Target: a lattice parameter b of 6.41 Å for Se2C (Pnma), within 0.07 Å. Parameter: pressure. Method: HSE06+D3 in VASP. Settings other than 0, 2, 4 and 8 GPa cannot be run.

Run 1 at 0 GPa gives 7.16 Å. Pressure usually shortens the lattice parameters, and the value so far is too high. The next run accordingly uses 2 GPa and yields 6.44 Å. The deviation from the target is within the tolerance, which ends the search.